The question here is which biaxial strain in the (11-20) plane brings the in-plane stress of BaMoS3 (P6_3/mmc) to 1.81 GPa within 0.20 GPa, and we address it with PBEsol in GPAW. Runs were possible at -1.6, -0.8, +0.8 and +1.6 % and at no other settings, which limits the question to these points.

The first run, at +0.8 %, gives 0.96 GPa. The value so far was too low. Because more stretching needs more tensile stress, the next run used +1.6 %, which gave 1.88 GPa. That is close enough to the target of 1.81 GPa, and the search is complete after two runs. Between the calculated points, a value of exactly 1.81 GPa would correspond to about +1.539 %.